We want to find the pressure at which Ba2ZrSnO6 (Fm-3m) has a density of 6.734 g/cm³, allowing a tolerance of 0.010 g/cm³. The calculations use rigid-ion Morse in LAMMPS 22 Jul 2025. Only the settings 0, 1.5, 3 and 4.5 GPa were available for the runs.

Starting at 0 GPa, we obtain 6.697 g/cm³. Because pressure raises the density, a result that is too low tells us which side of the range to try next. We therefore choose 3 GPa and obtain 6.814 g/cm³. Drawing a straight line through the two most recent points gives roughly 0.9 GPa for the target. The closest setting we can use is 1.5 GPa, and it yields 6.756 g/cm³. The search ends without a setting inside the tolerance. The target of 6.734 g/cm³ falls between the results for 0 GPa and 1.5 GPa, which are adjacent among the available settings, yet both miss it. 1.5 GPa comes closest, with 6.756 g/cm³. Interpolating linearly between the two gives an estimate of about 0.9 GPa.